**Identifying, among crystals that contain lead, a crystal with a given maximum zone-centre phonon frequency without LO shift**

The question is which of 15 crystals that contain lead has a maximum zone-centre phonon frequency without LO shift of 687.77 cm⁻¹, within 20.00 cm⁻¹. The maximum zone-centre phonon frequency without LO shift is calculated with MACE-MPA-0 in MACE, one candidate at a time. The mean nearest-neighbour distance of each candidate is known from earlier calculations and is listed in the following table.

```
candidate   structure  mean nearest-neighbour distance (Å)
ZrHfPb2O6         R3m                               2.1330
SrHf2PbO6        Amm2                               2.1747
Ba2ZrPbO6        I4/m                               2.2704
Ca2TiPbO6      P4/mmm                               2.1535
TaFePb2O6        Pmm2                               2.0525
SnPb3S4         Pm-3m                               2.9891
Mg4SiPbO8       F-43m                               1.9125
Si2PbN4            Pm                               1.8407
Mg2In2HgPb         Pm                               3.1020
HfNb2Pb3O9       Cmmm                               2.2287
La2HfPbO6      P4/mmm                               2.2411
NbAlPb2O6        Pmm2                               2.0346
LaInRh2Pb        I4mm                               2.8008
TiSnPbC          Pmm2                               2.3595
Li4MgRh2Pb        R3m                               2.7192
```

In earlier results for crystals that contain lead, the maximum zone-centre phonon frequency without LO shift mostly falls as the mean nearest-neighbour distance rises, and this relation guided which candidate came next.

1. The search begins with ZrHfPb2O6, which gives 755.14 cm⁻¹.
2. The result lies above the target, and the search moves to a larger mean nearest-neighbour distance. For La2HfPbO6 (2.2411 Å) the calculation yields 734.67 cm⁻¹.
3. From the last two results, a linear estimate points to a mean nearest-neighbour distance of about 2.4888 Å. Among the crystals not yet calculated, TiSnPbC lies nearest, at 2.3595 Å, and gives 485.01 cm⁻¹.
4. Drawing a straight line through the last two points suggests a mean nearest-neighbour distance of roughly 2.2633 Å, and Ba2ZrPbO6, at 2.2704 Å, is the closest candidate left. Its value is 689.58 cm⁻¹.

Its result meets the target of 687.77 cm⁻¹ within the tolerance, which identifies it as the crystal sought.